At which strain along [100] under uniaxial stress does the band gap of Mg3Te2Se (Imm2) reach 4.0 eV, within 0.1 eV? Calculations with GLLB-SC in GPAW should answer this. The crystal structures were relaxed beforehand with PBEsol. Calculations can be done at -1.5, 0, +1.5 and +3 % and at no other setting.

At 0 %, the result is 4.2 eV. The value is above the target. To see which way the setting acts, we try +3 % and get 4.4 eV. The direction was wrong. A run on the other side, at −1.5 %, gives 4.0 eV. That is within the tolerance, so the search stops here.